**Locating a wanted band gap among crystals of space group C2/m**

Calculations with r2SCAN in VASP are used to search 8 crystals of space group C2/m for one whose band gap comes to 1.524 eV, allowing a deviation of 0.200 eV, with one candidate calculated at a time. The table below gives the mean nearest-neighbour distance of the candidates, taken from earlier calculations.

\begin{tabular}{lr}
\hline
candidate & mean nearest-neighbour distance (Å) \\
\hline
ZnGe2O3 & 1.993 \\
Ca2Mn3O8 & 1.942 \\
LiGaSiO4 & 1.731 \\
CoGe & 2.370 \\
Mg2SiGeO6 & 1.871 \\
Cu3BiTe4 & 2.699 \\
WMo2 & 2.735 \\
Sc2Al2GaN5 & 2.083 \\
\hline
\end{tabular}

The choice of candidates is guided by earlier results for crystals of space group C2/m, in which the band gap is mostly smaller where the mean nearest-neighbour distance is larger. The search begins with LiGaSiO4, whose band gap comes out as 4.370 eV. Because the value exceeds the target, Sc2Al2GaN5 is tried next, since its mean nearest-neighbour distance of 2.083 Å is larger. It returns 1.633 eV. This is accordingly the crystal that the search set out to find.